Which of 9 crystals that contain germanium has a maximum zone-centre phonon frequency without LO shift of 463 cm⁻¹, within 20 cm⁻¹? Candidates are calculated one at a time, using PET-MAD-S 1.6 in UPET 0.3.1. Earlier calculations give the mean nearest-neighbour distance of each candidate:

```
candidate	structure	mean nearest-neighbour distance (Å)
Si4GeC	Imm2	2.1680
SrGeF6	Fm-3m	1.8758
Si7Ge2Sn	R3m	2.3834
Ge2SnTe2Se	P-3m1	2.9593
Si2Ge3SnN8	Pm	1.7976
TiGe2SnO8	Cmm2	1.9073
Si5GeC4	R3m	1.9340
HfSi2GeO8	C2/m	1.8211
Si3Ge3Sn2	Cm	2.4537
```

Among crystals that contain germanium, a larger mean nearest-neighbour distance mostly goes with a lower maximum zone-centre phonon frequency without LO shift. Earlier results show this. The choice of candidate follows it. First up: SrGeF6, with a calculated maximum zone-centre phonon frequency without LO shift of 656 cm⁻¹. The result exceeds the target. So the search moves to a larger mean nearest-neighbour distance, picking Si4GeC (2.1680 Å). The result is 615 cm⁻¹. Too high. Si7Ge2Sn, with a larger mean nearest-neighbour distance of 2.3834 Å, comes next. It yields 494 cm⁻¹. The linear estimate calls for a mean nearest-neighbour distance near 2.4386 Å. The closest remaining candidate is Si3Ge3Sn2, with 2.4537 Å. The result is 454 cm⁻¹. This is the crystal that was looked for. The search took four runs.